Search over strain along [111] under uniaxial stress for the target minimum optical phonon frequency of C (diamond)

The aim here is to find the strain along [111] under uniaxial stress at which C (diamond) has a minimum optical phonon frequency of 1270.7 cm⁻¹, to within 4.0 cm⁻¹. The runs were done with PBEsol in the unnamed plane-wave code. Calculations are available only at the following settings: -2.4, -1.2, +1.2 and +2.4 %.

The first run, at -1.2 %, gives 1309.5 cm⁻¹. The result lies above the target. To learn which way to move, a second run was made at +1.2 %, and it gives 1270.1 cm⁻¹.

The search is finished: the result lies within the tolerance, reached in two runs. By interpolation between the runs, the value would equal 1270.7 cm⁻¹ at roughly +1.16 %.